Finding the biaxial strain in its plane that gives SnSeS (single layer) its wanted ionisation energy

This search asks at which biaxial strain in its plane SnSeS (single layer) reaches an ionisation energy of 6.17 eV, within 0.01 eV. GPAW with PBE supplies the values. The crystal structures come from an earlier relaxation with PBEsol. The available runs use 0, +1, +2 and +3 %, and nothing lies in between.

We start at 0 % and obtain 6.00 eV. The search starts at the end of the available range, but the value there is too low. As a result, every remaining candidate lies on one side, and +1 % comes next. It yields 6.08 eV.

A linear estimate gives about +2.1 %. Since +2 % is the nearest available setting, we run it and get 6.16 eV. With this value inside the tolerance, no further run is needed.